Identification of a crystal with a specified density among crystals of four elements

This record covers a search among 12 crystals of four elements for a density of 6.375 g/cm³ within 0.200 g/cm³. The density of each candidate was calculated individually, using PET-OMAD-S in UPET. The table below gives the known mean atomic mass for every candidate.

\begin{tabular}{lr}
\hline
candidate & mean atomic mass (u) \\
\hline
Mg4Ni3AgSb4 (P-43m) & 72.35 \\
AlGa6InP8 (Pm) & 50.50 \\
AlGa3InP5 (R3m) & 50.58 \\
Al2GaIn4P7 (R3m) & 57.13 \\
NbWMo2Ge8 (Pmmm) & 87.47 \\
Al10Sb5As2P3 (Pm) & 56.07 \\
Zr3Hf3C2N2 (Pm) & 86.12 \\
NbSi7Ge4C4 (P3m1) & 39.25 \\
Ag2SnPbO4 (P-6m2) & 75.71 \\
Sr2LiReO6 (Fm-3m) & 46.44 \\
Ca4InAuN2 (Amm2) & 62.51 \\
Mg2CdBiCl3 (P4/mmm) & 68.05 \\
\hline
\end{tabular}

Earlier results for crystals of four elements showed that those with a higher mean atomic mass mostly had a higher density. This trend was used to choose the next candidate.

The search started with Ca4InAuN2, which gave 5.117 g/cm³.

The value was below the target. Mg2CdBiCl3 followed, with a higher mean atomic mass of 68.05 u, and yielded 4.490 g/cm³.

Mg2CdBiCl3 did not follow the rule of thumb: its result moved away from the target. The mean atomic mass alone was therefore not decisive, and further candidates were calculated. With the result too low, the search moved to a higher mean atomic mass: Zr3Hf3C2N2 (86.12 u), which gave 9.935 g/cm³.

A straight line through the last two results put the target at a mean atomic mass of about 74.31 u. Of the remaining candidates, Ag2SnPbO4 came nearest (75.71 u) and gave 7.636 g/cm³.

The last two results, joined by a straight line, indicated a mean atomic mass of roughly 70.00 u. The next candidate was Mg4Ni3AgSb4 (72.35 u), giving 6.275 g/cm³.

This crystal fulfilled the target, 6.375 g/cm³, and the search ended after five runs.